## TiGeO4 (Cmmm): determination of the pressure that yields a target volume per atom

The target is a volume per atom of 9.99 Å³ for TiGeO4 (Cmmm), with an accepted deviation of 0.02 Å³. The required pressure is found from a series of PBE calculations in CP2K 2026.2. Calculations can be performed only at 0, 2.5, 5 and 7.5 GPa.

At 5 GPa, a value of 10.09 Å³ is obtained in the first run. The value obtained so far is too high. Since pressure lowers the volume per atom, the next run is made with 7.5 GPa, which gives 9.98 Å³. The search therefore ends, the target of 9.99 Å³ having been reached within the tolerance after two runs.